## Which of the crystals that contain zinc has the longitudinal speed of sound we want

The goal is to find, among 15 crystals that contain zinc, one with a longitudinal speed of sound of 3.4 km/s to within 0.1 km/s. We compute the longitudinal speed of sound candidate by candidate, using PET-MAD-S 1.6 in UPET.

Here is the mean atomic mass of each candidate, which is already known:

| candidate | structure | mean atomic mass (u) |
|---|---|---|
| NaY2Zn8In | Pmm2 | 70 |
| Y2ScZn8In | Pmm2 | 72 |
| LiZnAlF6 | P312 | 24 |
| ZnHg4S5 | R3m | 103 |
| ZnGaAgSe3 | Cm | 80 |
| HfZnO3 | R3c | 58 |
| ZnSnSe2 | R-3m | 86 |
| ZnBePb2As4 | P1 | 99 |
| ZnHgSe2 | P6_3mc | 106 |
| Zn6TeSe3S2 | P3m1 | 68 |
| Mg2ZnCd2Hg3Te8 | Cm | 123 |
| Mg3Zn5Te8 | Pm | 89 |
| ZnHg2S3 | Imm2 | 94 |
| ZnCd2Se3 | I-4m2 | 88 |
| Zn2C | Pnnm | 48 |

So for crystals that contain zinc, earlier results say the mean atomic mass and the longitudinal speed of sound mostly move in opposite directions. A higher mean atomic mass tends to mean a lower longitudinal speed of sound, and we pick on that basis. First up is Y2ScZn8In, at 4.4 km/s. That is too high, so a crystal with a higher mean atomic mass comes next: ZnBePb2As4, with a mean atomic mass of 99 u. It gives 3.9 km/s. The result exceeds the target, and the search turns to a higher mean atomic mass. The choice is ZnHgSe2, at 106 u, which yields 3.4 km/s. Here we have it: this crystal is the one we wanted.